The question here is which strain along [001] under uniaxial stress sets the density of B2PN (P-4m2) to 3.12 g/cm³, within 0.01 g/cm³, and we answer it with PBEsol calculations in Quantum ESPRESSO 7.5. The available settings are 0, +1.5, +3 and +4.5 %, and no others.

A first calculation at 0 % gives 3.21 g/cm³. The value so far is too high. Since stretching a crystal usually lowers its density, the next run moves to +3 %, which gives 3.15 g/cm³.

A straight line through the two latest results crosses the target near +4.5 %. We therefore calculate at +4.5 %, the nearest setting, and get 3.12 g/cm³. The value falls within the tolerance, and the search concludes here.